# ScAlIn4N6 (Cm): dependence of the mean nearest-neighbour distance on strain along [100] under uniaxial stress

The aim is to find the strain along [100] under uniaxial stress at which the mean nearest-neighbour distance of ScAlIn4N6 (Cm) equals 2.058 Å to within 0.001 Å. Calculations were performed with PET-MAD-S 1.6 in UPET. Calculations are available only at -2, -1, 0, +1 and +2 %.

At 0 %, the first calculation yields 2.052 Å.

Because stretching a crystal usually moves its atoms apart and the present value is too low, setting +1 % was taken next. It gave 2.055 Å.

The last two results, connected by a straight line, meet the target at about +2.0 %. At +2 %, the closest available setting, the result is 2.058 Å.

The deviation from the target of 2.058 Å is within the tolerance, and the search ends after three runs.